Finding the biaxial strain in the (0001) plane that gives Si5SnC6 (P3m1) the wanted band gap

Target: a band gap of 0.49 eV for Si5SnC6 (P3m1), within 0.02 eV, to be reached by adjusting the biaxial strain in the (0001) plane. Runs use PBEsol in GPAW 26.7.0. Runs are possible only at -2.4, -1.6, -0.8 and 0 %.

Starting at 0 %: 0.69 eV.

First run at an end of the range: too high. Remaining settings all lie on one side, and -1.6 % is next, with 0.49 eV. Close enough to 0.49 eV, and the search stops here.